Which of 12 crystals that contain hydrogen has a shear modulus of 15.6 GPa, within 2.0 GPa? To answer this, the shear modulus is computed with MACE-MPA-0+D3(BJ), using MACE, for one candidate at a time.

From earlier calculations, the volume per atom is known for every candidate. The values are shown below.

```
candidate  structure  volume per atom (Å³)
Cd3H4O5        P-3m1                 10.94
ZnCdH4O4        P2/m                  9.16
NaTeHO4       P2_1/c                 13.79
AlHO2           Pnma                  7.42
AsP2H5O10        P-1                  9.92
MgH2O2         P-3m1                  7.99
CaLiGeHO4       P2_1                 11.54
AgAsH4O4        P2/m                 10.20
MgZnFeH6       F-43m                  6.65
CaLiSnHO4       P2_1                 12.57
Li2PtH4       I4/mmm                  9.24
MgZnH4O4        C2/m                  8.08
```

The choice is guided by earlier results for crystals that contain hydrogen, in which a larger volume per atom was mostly accompanied by a lower shear modulus.

The first calculation is made for MgZnFeH6 and yields 59.7 GPa.

The value exceeds the target. The next choice is AsP2H5O10, which has a larger volume per atom of 9.92 Å³, and the calculation gives 24.4 GPa.

A straight line through the last two results places the target at a volume per atom of about 10.74 Å³. Of the remaining candidates, Cd3H4O5 comes nearest, with 10.94 Å³, and it gives 13.1 GPa.

From the last two results, a linear estimate puts the target at a volume per atom of about 10.71 Å³. The best match among the remaining candidates is AgAsH4O4, with 10.20 Å³. It gives 14.9 GPa.

This is close enough to the target of 15.6 GPa, and the search among the crystals ends here.